At what pressure does Li2Te (antifluorite) get a band gap of 2.62 eV, within 0.01 eV? Calculations with RPBE in ABINIT 10.8.3 answer that. The available runs are at 0, 0.5, 1 and 2 GPa, and computing at any other setting was not possible.

A first run at 0 GPa yields 2.66 eV. With the first run at the end of the range already too high, the search could only move one way. Running 0.5 GPa gave 2.64 eV. From a linear estimate through the last two runs, the target should be near 1.00 GPa. The closest available setting, 1 GPa, gives 2.62 eV. With that, the target is met within tolerance and no further runs are needed.